I looked for the strain along [010] under uniaxial stress at which the effective electron mass of RuAs2 (Pnnm) reaches 0.821 mₑ, within 0.004 mₑ, by calculating it with PBE+SOC in the unnamed plane-wave code. Only -1.5, -0.75, 0, +0.75 and +1.5 % can be used as settings.

At −0.75 %, the first calculation yields 0.777 mₑ.
Because the result is too low and a single point gives no direction, the next run was at 0 %. It yields 0.820 mₑ.
This is within the tolerance of the target, so I stopped the search here.